## Screening crystals that contain barium for a target minimum direct gap

Task: among 9 crystals that contain barium, find one with a minimum direct gap of 4.192 eV ± 0.060 eV. Each candidate is calculated separately with HSE06@PBE in GPAW 26.7.0. Geometries come from an earlier relaxation with PBE. The mean atomic mass of each candidate, known beforehand, is listed below.

| candidate | structure | mean atomic mass (u) |
|---|---|---|
| Ba4Sb2O | I4/mmm | 116 |
| BaPdF4 | I4/mcm | 53 |
| BaSn2PbO6 | I-42m | 68 |
| Ba2I2O | Cmmm | 109 |
| BaCaH4 | Pmn2_1 | 30 |
| BaSrHfPbO6 | F-43m | 71 |
| BaSrMgTeO6 | F-43m | 47 |
| BaWO4 | I4_1/a | 64 |
| BaCaO2 | P4/mmm | 52 |

Earlier results for crystals that contain barium show that those with a higher mean atomic mass mostly have a smaller minimum direct gap. This guides the choice of candidates.

First run: BaCaO2, giving 3.919 eV. The value falls short of the target, so the next candidate has a lower mean atomic mass. BaSrMgTeO6, at 47 u, gives 3.632 eV. With BaSrMgTeO6 the result moved the wrong way, which shows that the mean atomic mass does not account for everything. Since that is too low, BaCaH4, with a lower mean atomic mass of 30 u, is next. Result: 4.210 eV. That is the crystal sought. Search complete after three runs.